Calculations with r2SCAN+D3(BJ) in VASP were used to find the pressure that brings the volume per atom of AuCl3 (P2_1/c) to 20.26 Å³ within 0.30 Å³. Calculations are available only at 0, 2, 4 and 8 GPa.

The first run, at 0 GPa, gives 25.88 Å³.

Because pressure lowers the volume per atom and the present value is too high, setting 2 GPa was taken next. It gave 23.28 Å³.

A straight line through the last two runs reaches the target at about 4.3 GPa. The nearest available setting is 4 GPa, which gives 21.88 Å³.

A linear estimate based on the last two runs gives about 6.3 GPa. Of the available settings, 8 GPa is closest. It yields 20.16 Å³.

This value lies within the tolerance of the target, and the search stops here.